Which of 13 scandium-doped crystals that contain nitrogen has a gap between filled and empty levels of 2.79 eV, within 0.10 eV? We calculate the gap between filled and empty levels one candidate at a time with PBEsol in VASP.

Earlier calculations provide the following values of change in volume per atom for the candidates.

```
candidate   crystal structure                                                              defect  change in volume (%)
Al2GaIn3N6               P3m1                                          Sc-doped, cell of 36 atoms                 -0.57
YGaN2                   P-4m2                                          Sc-doped, cell of 32 atoms                 -1.48
GaN                  wurtzite                                          Sc-doped, cell of 36 atoms                  1.34
Al5GaN6                  P3m1                                          Sc-doped, cell of 48 atoms                  1.38
SrHfC3N6                   R3                                          Sc-doped, cell of 44 atoms                 -3.28
AlN                  wurtzite                                          Sc-doped, cell of 36 atoms                  1.80
Al2Ga3InN6                 Pm                                          Sc-doped, cell of 24 atoms                  2.67
Al5Ga3N8                   Pm                                          Sc-doped, cell of 32 atoms                  1.95
Zr3Ge3N8                   R3                                          Sc-doped, cell of 28 atoms                  1.33
GaAlN2                   P3m1                                          Sc-doped, cell of 32 atoms                  2.03
Al2GaN3                    Cm                                          Sc-doped, cell of 36 atoms                  1.78
AlBN2                    P3m1  Sc-doped, −2% biaxial strain in the (0001) plane, cell of 32 atoms                  1.55
GaAl3N4                    Pm                                          Sc-doped, cell of 32 atoms                  2.04
```

Earlier results show a trend for scandium-doped crystals that contain nitrogen. A larger change in volume per atom usually comes with a larger gap between filled and empty levels. We choose candidates with this in mind. For Sc-doped Al2GaIn3N6, the first candidate, the gap between filled and empty levels is 0.43 eV. Below target. Sc-doped GaAl3N4 has a larger change in volume per atom, 2.04 %, and gives 3.40 eV. Fitting a straight line to the last two results points to about 1.50 % in change in volume per atom. Among those left, Sc-doped AlBN2 is nearest with 1.55 %. Its result is 2.76 eV. The result meets the target of 2.79 eV, so this is our crystal.